The search concerns 13 crystals of space group P4/mmm. The aim is to find one with a bulk modulus of 189.1 GPa ± 6.0 GPa, calculating the candidates one at a time with PET-MAD-S 1.6 in UPET 0.3.1.

The table lists the mean nearest-neighbour distance of each candidate, taken from earlier calculations.

```
candidate,mean nearest-neighbour distance (Å)
LiBi,3.188
Li4PbSe2I2,2.685
MgCdO2,2.255
K2TaVO6,2.080
Lu2SeS,2.748
Cs2LiAsBr6,2.851
AlTlBi2,3.224
WMoS6,2.326
Cs2CuBiF6,2.388
Y2PCl3,2.686
Na2TiCrO6,1.988
Rb2SnPbI6,3.373
ZrAg,3.029
```

Among crystals of space group P4/mmm, a larger mean nearest-neighbour distance has mostly gone with a lower bulk modulus in earlier results. The choice of candidates follows this.

AlTlBi2 is calculated first and gives a bulk modulus of 31.4 GPa. The result falls short of the target. The next candidate should have a smaller mean nearest-neighbour distance, and K2TaVO6, at 2.080 Å, is chosen. It yields 186.7 GPa. This crystal fulfils the condition. The search ends after two runs.